Selection among films that contain rubidium by ionisation energy

The question is which of 9 films that contain rubidium has an ionisation energy of 4.860 eV, within 0.100 eV. The ionisation energy is calculated for one candidate at a time with PBE in CP2K. Earlier calculations provide the band gap for all candidates. The table gives them.

\begin{tabular}{lrrr}
\hline
candidate & crystal structure & film & band gap (eV) \\
\hline
RbKY2F8(11-20) & – & 8 Å, Rb at the surface & 6.45 \\
Cs4RbF5(010) & C2/m & 4.3 Å & 4.18 \\
RbF(001) & rock salt & 11.5 Å & 4.91 \\
RbO(100) & Immm & 12.5 Å & 0.81 \\
RbMnBr3(10-10) & P6\_3/mmc & 19.8 Å & 1.56 \\
RbKGeF6(11-20) & P3m1 & 8.8 Å & 5.16 \\
RbKCl2(110) & P4/mmm & 16.4 Å & 4.76 \\
CsRbAu2Se2(010) & Amm2 & 14.3 Å & 1.56 \\
RbTlSnF6(11-20) & P3m1 & 6.2 Å & 4.83 \\
\hline
\end{tabular}

The choice of candidate follows a rule for films that contain rubidium. In earlier results, a larger band gap mostly came with a higher ionisation energy.

First, RbKGeF6(11-20) is calculated. It gives 7.892 eV.

The target is lower. Hence RbMnBr3(10-10) is tried, whose band gap is smaller at 1.56 eV. Its value is 4.877 eV.

This result meets the target of 4.860 eV. The search ends with this crystal.